At what strain along [0001] under uniaxial stress does GeSn2Pb (P3m1) have a density of 6.469 g/cm³, within 0.005 g/cm³? SCAN runs in VASP 6.6.1 are used to find out. The available settings are -3, -2, -1 and 0 %, and nothing in between can be run.

Starting at −1 % yields 6.500 g/cm³. The value so far is too high. Since stretching a crystal usually lowers its density, the next setting is 0 %. It gives 6.468 g/cm³. Here the search ends, since the result is within the tolerance. For exactly 6.469 g/cm³, interpolation between runs gives about −0.03 %.